**Ge4TeSeS2 (Pm): biaxial strain in the (001) plane required for a given minimum direct gap**

At which biaxial strain in the (001) plane does the minimum direct gap of Ge4TeSeS2 (Pm) come to 0.71 eV, within 0.01 eV? This is determined by calculations with rev-vdW-DF2 in Quantum ESPRESSO. Runs can only be made at the following settings: -1, 0, +1 and +2 %.

The initial calculation is made at 0 % and returns 0.74 eV. The value exceeds the target. To establish which way to go, a run at +1 % follows. It gives 0.77 eV. A straight line through the two latest points meets the target near -1.0 %, so -1 % is chosen. Result: 0.70 eV. This is within tolerance of the target, and the search ends.